The aim is to identify the biaxial strain in the (0001) plane for which SnS2 (CdI2 type) exhibits a band gap of 1.040 eV within 0.010 eV. The calculations employ LDA as implemented in VASP. Runs could be performed exclusively at -1, -0.5, 0, +0.5 and +1 %, and no intermediate settings were considered.

An initial calculation at -0.5 % yields 1.103 eV.
The result exceeds the target. As the direction of the dependence is not yet known, a further run at -1 % is performed, yielding 1.153 eV.
The straight line through the preceding two runs meets the target at roughly +0.13 %. At the nearest available setting, 0 %, the result is 1.042 eV.
The result agrees with the target of 1.040 eV within the tolerance, which concludes the search.

The following table summarises all runs in the order in which they were performed.

| strain (%) | band gap (eV) |
|---|---|
| -0.5 | 1.103 |
| -1 | 1.153 |
| 0 | 1.042 |